Aim of this series: pick out, from 14 crystals that contain bismuth, a crystal with an effective electron mass of 0.226 mₑ within 0.020 mₑ, calculating one candidate at a time with r2SCAN+D3(BJ) in GPAW. The band gap of each candidate was already known from earlier calculations:

\begin{tabular}{lr}
\hline
candidate & band gap (eV) \\
\hline
Bi6Te7Se2 (C2/m) & 0.74 \\
Bi3SbTe6 (Pm) & 0.58 \\
BiSbTe3 (P2/m) & 0.47 \\
AuBiF4 (Cmmm) & 0.72 \\
BiSbS3 (Cm) & 1.16 \\
SiGeBi2Te6 (P31m) & 0.76 \\
LiBiSCl2 (Cmcm) & 2.72 \\
Bi2TeS2 (R-3m) & 1.37 \\
Bi2Te3 (R-3m) & 0.65 \\
Hg3Bi2S2Cl8 (C2/m) & 3.42 \\
BiSb3Te6 (Pm) & 0.47 \\
Bi3SbTe3Se3 (Cm) & 0.38 \\
Bi4I3Br (Cm) & 0.90 \\
CaMg2Bi2 (P-3m1) & 1.09 \\
\hline
\end{tabular}

For crystals that contain bismuth, earlier results showed band gap and effective electron mass rising together: where the band gap was larger, the effective electron mass was mostly larger as well. The candidates were chosen accordingly. A first calculation on Hg3Bi2S2Cl8 gave an effective electron mass of 1.418 mₑ. Result too high. Moved to a smaller band gap with Bi3SbTe3Se3 (0.38 eV): 0.132 mₑ. Fitting a straight line to the last two results pointed to a band gap of about 0.60 eV. Next was Bi3SbTe6, with 0.58 eV, the nearest available. Result: 0.123 mₑ. The result for Bi3SbTe6 moved away from the target, against the rule of thumb, so the band gap was not all that counted. The search went on. To bring the value up toward the target, a larger band gap was tried: Bi4I3Br, at 0.90 eV, which gave 0.213 mₑ. That matched the target of 0.226 mₑ within the tolerance, and the search among crystals stopped here.